## Transverse speed of sound as a criterion for choosing among crystals of space group Cm

Among 11 crystals of space group Cm, one is sought whose transverse speed of sound equals 2.3 km/s to within 0.1 km/s. Candidates are calculated in turn with PET-MAD-S 1.6, using UPET 0.3.1.

Earlier calculations provide the volume per atom for every candidate. These values are given in the following table.

| candidate | volume per atom (Å³) |
|---|---|
| Ba4Y2ScInSe10 | 29.9 |
| Si5Ge3PbC3 | 16.6 |
| Zr3HfSi4C8 | 12.8 |
| In6Sb2As2PN | 27.2 |
| PtGe4Te3Se2 | 24.0 |
| Si4Ge4SnC | 19.8 |
| In4SbP2N | 24.6 |
| Al3Ga3SbAs3P2 | 23.0 |
| ZrHf3Si4C8 | 12.7 |
| AlInBP3 | 18.6 |
| Al5In2Sb6As | 29.9 |

The selection is guided by a trend found earlier for crystals of space group Cm: those with a larger volume per atom tend to have a lower transverse speed of sound. For AlInBP3, the first candidate, the calculation yields 3.9 km/s. Since the value is too high, Ba4Y2ScInSe10 is calculated next, its volume per atom (29.9 Å³) being larger. The result is 2.0 km/s. According to a linear estimate, a volume per atom of approximately 28.1 Å³ should meet the target. The nearest of the remaining crystals is In6Sb2As2PN, whose volume per atom is 27.2 Å³, and the calculation gives 2.1 km/s. Drawing a straight line through the last two points, one expects the target at a volume per atom of roughly 21.8 Å³. Al3Ga3SbAs3P2, with 23.0 Å³, lies nearest to this and yields 3.1 km/s. The last two results, joined by a straight line, suggest a volume per atom of about 26.4 Å³. Among the candidates not yet calculated, In4SbP2N (24.6 Å³) is closest. It gives 2.3 km/s. With 2.3 km/s, In4SbP2N reaches the target after five runs.